## Finding the pressure that gives ZrNbGe2O8 (P-4m2) a chosen density

Using PBEsol in VASP, we search for the pressure at which the density of ZrNbGe2O8 (P-4m2) equals 6.203 g/cm³, give or take 0.010 g/cm³. Since calculations could be done at 0, 1.5, 3, 4.5 and 6 GPa only, the question must be answered among these values.

We begin at 4.5 GPa and obtain 6.183 g/cm³.

The value so far is too low. Since pressure raises the density, the next setting to try is 6 GPa, which gives 6.234 g/cm³.

The results for the adjacent settings 4.5 GPa and 6 GPa straddle 6.203 g/cm³, and neither is close enough. Of the two, 4.5 GPa is nearer, giving 6.183 g/cm³. Drawing a straight line between the two results, one would expect to reach the target at about 5.1 GPa.